We searched 11 crystals that contain oxygen for one with an elastic constant C11 of 128.96 GPa (within 10.00 GPa). Candidates were calculated one after another with MACE-MPA-0+D3(BJ) in MACE 0.3.16.

Earlier calculations had given the formation energy for every candidate, as shown in the following table.

```
candidate          formation energy (eV/atom)
LuYO3 (R32)                           -3.8291
Sr2ZrSnO6 (P4/m)                      -2.9869
Mg4TiSiO8 (F-43m)                     -3.0413
HfTiGe2O8 (I-4)                       -2.6429
La2TiPbO6 (R-3)                       -3.0190
CaZn3O4 (R-3m)                        -1.8718
Sc2ZnSnO6 (P-6m2)                     -2.5544
KYSi2O6 (I-42m)                       -2.8614
NaTaO3 (P4/mbm)                       -2.8570
Ga2CdO4 (spinel)                      -1.8597
CsNaSeO4 (P-3m1)                      -1.5169
```

Earlier results had shown that, for crystals that contain oxygen, the formation energy and elastic constant C11 mostly move in opposite directions, a higher formation energy going with a lower elastic constant C11. This informed the choice. For CsNaSeO4, the first candidate, the result was 41.63 GPa. Too low. The next candidate, CaZn3O4, had a lower formation energy of -1.8718 eV/atom and came out at 242.71 GPa. The last two results, on a straight line, pointed to a formation energy of about -1.6710 eV/atom. Among those left, Ga2CdO4 (-1.8597 eV/atom) was nearest. Its result was 192.38 GPa. Between -1.8597 eV/atom and -1.5169 eV/atom was where the formation energy of the wanted crystal should have been, according to the search rule and the results collected. When the search ended, no candidate left untried had a formation energy in that range. The result nearest to it came from Ga2CdO4, at 192.38 GPa.